Target: an effective hole mass of 2.1 mₑ, within 0.1 mₑ. Candidates: 8 crystals of two elements. Method: mTASK in VASP 6.6.1, one candidate per run. Before these calculations, all structures had been relaxed with r2SCAN+D3(BJ). For each candidate, the band gap from earlier calculations is as follows:

| candidate | structure | band gap (eV) |
|---|---|---|
| SnO | Pmn2_1 | 2.412 |
| SnF4 | C2/c | 4.861 |
| Se2C | Pnma | 3.077 |
| Te2C | Pnma | 1.419 |
| CS2 | Pnma | 3.954 |
| HgSe | Pnma | 1.758 |
| HgS | Pnma | 2.382 |
| CO2 | Pnma | 9.923 |

The choice draws on earlier results for crystals of two elements: there, a larger band gap usually comes with a larger effective hole mass. For CS2, the first candidate, the effective hole mass comes out as 1.8 mₑ. Too low, so the search moves to a larger band gap and takes SnF4 (4.861 eV), which yields 2.0 mₑ. With this result, the crystal sought is found after two runs.